This search looks for the biaxial strain in the (0001) plane at which the volume per atom of TaNbWC3 (P3m1) equals 10.77 Å³, to within 0.01 Å³. All runs are done with PBE in GPAW. The search is limited to the settings -1.5, -1, -0.5 and 0 %, since runs are possible there and nowhere else.

At 0 %, the first value is 10.95 Å³. The current result is too high, and stretching a crystal usually gives it more volume. The search therefore continues with -0.5 %, which gives 10.89 Å³. A straight line through the last two points crosses the target at about -1.50 %. Of the available settings, -1.5 % is nearest. It gives 10.77 Å³. That meets the target within the tolerance, so the search finishes with three runs.